## Matching a set value of density of states near the Fermi level in a screen of films with (100) faces

It was to be determined which of 9 films with (100) faces has a density of states near the Fermi level of 0.434 states/eV per atom within 0.010 states/eV per atom. Candidates were calculated one after the other using Quantum ESPRESSO 7.5 at the PBE level.

From earlier calculations, the following values of mean nearest-neighbour distance are available for the candidates.

| candidate | crystal structure | film | mean nearest-neighbour distance (Å) |
|---|---|---|---|
| SrHfRu2Ge2(100) | Pmn2_1 | 4.4 Å | 2.5521 |
| WSi2(100) | I4/mmm | 6.5 Å | 2.5552 |
| LaIr2Si2(100) | I4/mmm | 8.3 Å | 2.5121 |
| Ta2NbMo3(100) | – | 10 Å, Nb at the surface | 2.6973 |
| Ti2SiC(100) | P2_1/m | 4.7 Å | 2.2516 |
| Zr2HfN3(100) | P2_1/m | 5.6 Å | 2.0860 |
| Zr2Ti2NbN5(100) | C2/m | 18.2 Å | 2.1135 |
| Ti2NbN3(100) | C2/m | 12.9 Å | 2.0720 |
| Ti4CN(100) | C2/m | 4.5 Å | 2.1142 |

Among films with (100) faces, a larger mean nearest-neighbour distance has mostly been found together with a higher density of states near the Fermi level in earlier results. The choice of the next candidate is guided by this.

A first calculation for SrHfRu2Ge2(100) gave 0.527 states/eV per atom. The value exceeds the target. Accordingly, LaIr2Si2(100), whose mean nearest-neighbour distance is smaller at 2.5121 Å, was calculated next and yielded 0.433 states/eV per atom. The target of 0.434 states/eV per atom is thus met within the tolerance, and the search is concluded after two runs.